At what shear strain between [100] and [010] does the mean nearest-neighbour distance of CoNi3Si3Ge (Pm) reach 2.283 Å, within 0.001 Å? Calculations with MACE-MPA-0 in MACE 0.3.16 answer the question. The calculations could be run only at 0, +2.25, +4.5 and +6.75 %.

The first run, at 0 %, gives 2.290 Å. Starting at one end of the range gave a value above the target. The search can now only go in one direction. It continues with +2.25 %. The result there is 2.287 Å. Following a straight line through the last two points leads to about +5.2 %. The nearest setting on offer is +4.5 %, and it yields 2.283 Å. That counts as a match for 2.283 Å. The search stops after three runs.